## Setting the density of Li2O (antifluorite) by adjusting the biaxial strain in the (111) plane

I want the biaxial strain in the (111) plane at which Li2O (antifluorite) has a density of 1.965 g/cm³, to within 0.005 g/cm³. To find it, I run PBE calculations in ABINIT 10.8.3. The settings available to me are -1.6, -0.8, 0, +0.8 and +1.6 %, and nothing in between.

I start at 0 %, which gives 1.997 g/cm³. The result is too high. I know that stretching a crystal usually lowers its density, so the next setting is +0.8 %. It gives 1.974 g/cm³. That moved toward the target but fell short. I continue to +1.6 % and get 1.951 g/cm³. The results for +0.8 % and +1.6 % lie on either side of the target of 1.965 g/cm³, and there is no setting between them. Neither is within the tolerance. The closer one is +0.8 %, with 1.974 g/cm³. By linear interpolation the target corresponds to about +1.11 %.